The goal is the biaxial strain in the (010) plane that brings the volume per atom of In3Au4Sn (Pmm2) to 22.316 Å³, within 0.030 Å³. We calculate with PET-OMat-S in UPET. For this question, the data set offers runs at -3, -1.5, 0, +1.5 and +3 % and nowhere else.

The search begins at -3 %, which gives 21.640 Å³. So far the result is too low. Because stretching a crystal usually gives it more volume, the next run uses 0 % and obtains 21.975 Å³. A straight line through the last two runs reaches the target at about +3.1 %. The nearest available setting is +3 %, which gives 22.303 Å³. This value falls within the tolerance of the target, so the search ends here after three runs.